At what number of layers does MoTe2 (P6_3/mmc) have an electron affinity of 3.86 eV, within 0.01 eV? Calculations with PBE in CP2K answer this. Structural relaxation preceded these calculations and was done with rev-vdW-DF2. Of all possible settings, only 1, 2, 3 and 4 layers are covered by calculations.

At 3 layers, the starting point, the result is 3.82 eV.

Since one run cannot show the direction, a second is made at 4 layers after this low value. It returns 3.86 eV. That result meets the target of 3.86 eV within the tolerance, so no further runs are needed.